We look for the pressure that brings the volume per atom of CaTi2PbO6 (P4/mmm) to 11.51 Å³, with a tolerance of 0.02 Å³. The calculations use PBEsol as implemented in GPAW. We can run calculations at 0, 2, 4 and 8 GPa, and at no other settings.

We start at 8 GPa, which gives 11.30 Å³. So far the value is too low. Since pressure lowers the volume per atom, the next run moves to the side that this points to, with 2 GPa, and gives 11.62 Å³.

A straight line through the last two runs reaches the target at about 4.1 GPa. The nearest available setting is 4 GPa, which gives 11.51 Å³. Since this lies within the tolerance, no further runs are needed.

For reference, every run described above is collected in the following table, in the order it was carried out.

```
pressure (GPa)  volume per atom (Å³)
8                              11.30
2                              11.62
4                              11.51
```